Take AuBr (I4_1/amd). Which biaxial strain in the (110) plane gives it a volume per atom of 28.09 Å³, to within 0.01 Å³? We'll find out by running PBE+D3(BJ) in the unnamed code. We can't pick any setting we like. We can run at -1, 0, +1 and +2 %, and only there.

Start with 0 %. It comes out at 28.03 Å³. Our value is too low. Because stretching a crystal usually gives it more volume, the next step is +1 %. It gives 28.09 Å³. Target met. At +1 % the result is 28.09 Å³, after two runs in total.